For BAs (zinc blende), which biaxial strain in the plane normal to [111] gives a volume per atom of 12.84 Å³, within 0.04 Å³? We answer this with calculations in the unnamed plane-wave code, using LDA. Calculations can be run only at the following settings: -2.08, -1.67, 0 and +1.67 %.

Starting at 0 %, we obtain 13.25 Å³. So far the result is too high. Given that stretching a crystal usually gives it more volume, the setting on the side indicated is -1.67 %, and it yields 12.86 Å³. That is close enough to the target to count, and the search ends here.